Question: what strain along [0001] under uniaxial stress gives SrCaTeS (R3m) a mean nearest-neighbour distance of 3.0358 Å, within 0.0009 Å? Runs at several settings with MACE-MPA-0 in MACE 0.3.16 answer it. The calculations are limited to -2, -1, 0, +1 and +2 %, and no other settings are possible.

A first calculation at 0 % gives 3.0402 Å. Current value: too high. Because stretching a crystal usually moves its atoms apart, the search moves toward −1 %. Result: 3.0358 Å. With this, the target 3.0358 Å is met within the tolerance. The search is complete.